The target is a lattice parameter a of 4.947 Å for GeSn3O8 (I-42m), with a tolerance of 0.005 Å, and the setting to be varied is the pressure. The calculations are done with SevenNet-l3i5 in SevenNet 0.13.0. Runs can be carried out only at 0, 5, 10 and 15 GPa, so the answer has to be found among these settings.

As a starting point, a run at 0 GPa yields 5.013 Å. Pressure usually shortens the lattice parameters, as is known from physics. With the current value too high, this fixes the side on which the next setting lies, and 10 GPa was therefore run. Its result was 4.948 Å. The value now agrees with the target of 4.947 Å within the tolerance, and the search is complete after two runs.